I want the biaxial strain in the (001) plane that brings the volume per atom of K2NbSbO6 (P4/mmm) to 12.220 Å³, within 0.030 Å³, and I find it through PET-OMAD-S calculations in UPET 0.3.1. In this workflow I am limited to the settings -2.4, -1.6, -0.8 and 0 %.

The run at 0 % comes first and gives 12.658 Å³.

The value so far is too high. Since stretching a crystal usually gives it more volume, I moved to -1.6 %, which gave 12.324 Å³.

The straight line through the last two results crosses the target at about -2.10 %. At the nearest setting, -2.4 %, I get 12.159 Å³.

The search ends without a match. The target of 12.220 Å³ lies between the results for -2.4 % and -1.6 %, two neighbouring settings, but neither result is within the tolerance. The closest is -2.4 %, with 12.159 Å³. A straight line between the two results reaches the target at about -2.10 %.